We search 14 crystals that contain nickel for a density of 9.6 g/cm³, allowing a deviation of 0.4 g/cm³. The calculations, one candidate at a time, use PBE in VASP. The following table shows the known mean atomic mass of all candidates.

```
candidate          mean atomic mass (u)
GaNi3Hg2 (P4/mmm)                 107.8
Zn3Ni3Pb2 (Pmm2)                   98.3
Ni2CuO3 (P-3m1)                    38.2
AlCoNi (Cm)                        48.2
TiNi2Cu (Heusler)                  57.2
CoNi3Si8 (Pmmm)                    38.3
VNiSi (P-62m)                      45.9
MnFe2Ni9 (P-3m1)                   57.9
Ni2W3 (I4/mmm)                    133.8
NdNiAuSi3 (P-6m2)                  80.7
NiAg2Sn (Heusler)                  98.3
NiCuIr2 (I4/mmm)                  126.7
Ni3Pt5 (Cmm2)                     143.9
CoNiPd2O4 (C2/m)                   49.3
```

For crystals that contain nickel, earlier results suggest that a higher mean atomic mass mostly goes with a higher density. This trend helps us decide which candidate to try next.

1. As a first candidate we take CoNi3Si8, which gives 4.8 g/cm³.
2. Too low. A crystal with a higher mean atomic mass should bring us closer, so we try NdNiAuSi3 with 80.7 u, which gives 7.9 g/cm³.
3. From the last two results, a linear estimate gives a mean atomic mass of roughly 104.0 u. Among the candidates left, GaNi3Hg2 is nearest with 107.8 u. The result is 12.2 g/cm³.
4. Too high. A crystal with a lower mean atomic mass should bring us closer, so we try Zn3Ni3Pb2 with 98.3 u, which gives 9.5 g/cm³.

This matches the target of 9.6 g/cm³, so the search stops after four runs.